# Which of the crystals that contain sulfur has the mean nearest-neighbour distance we need

I went looking among 12 crystals that contain sulfur for one with a mean nearest-neighbour distance of 2.1405 Å (tolerance 0.0300 Å), running GPAW with PBE on one candidate after another.

The table below gives the mean atomic mass of each candidate, known before the search.

| candidate | structure | mean atomic mass (u) |
|---|---|---|
| YCuS2 | I-42d | 54.14 |
| NaBS2 | Pmc2_1 | 24.48 |
| CsW2S6 | Fd-3m | 76.99 |
| Rb2PtS2 | Immm | 86.03 |
| Cd3SeS2 | P3m1 | 80.05 |
| Ca2Mg2CdCuS6 | P31m | 41.42 |
| SnS2 | Fd-3m | 60.94 |
| Sc2MnS4Cl2 | I4/mmm | 38.22 |
| NaYS2 | R-3m | 44.00 |
| Li2BiSbS4 | Pmma | 59.11 |
| LiPS3 | C2/m | 26.82 |
| ZrHfS4 | P4/mmm | 66.33 |

Earlier results for crystals that contain sulfur show that those with a higher mean atomic mass mostly have a larger mean nearest-neighbour distance, so I used that to guide my choice.

For ZrHfS4, my first calculation, I got 2.6996 Å. The result exceeded the target, and a candidate with a lower mean atomic mass was chosen, NaBS2 at 24.48 u. This gave 2.0542 Å. The last two points, on a straight line, suggest a mean atomic mass of about 30.08 u. Among those left, LiPS3 is nearest with 26.82 u. It came out at 2.1476 Å. So this is the crystal I was looking for, and I stopped after three runs.